I want to find the biaxial strain in the (10-10) plane at which ScAl2InN4 (P3m1) has a band gap of 1.365 eV, to within 0.010 eV. The runs use PBE in VASP 6.6.1. Runs are possible only at the following settings: -1, 0, +1 and +2 %.

The run at -1 % comes out at 1.605 eV. The value from the first run, taken at an end of the range, was too high. The settings left to try all lie on the same side of it. Of these, +1 % is next, with a result of 1.482 eV. That moved toward the target without reaching it. Going further, to +2 %, gives 1.369 eV. The result is within the tolerance, so no further runs are needed. The search took three runs in total.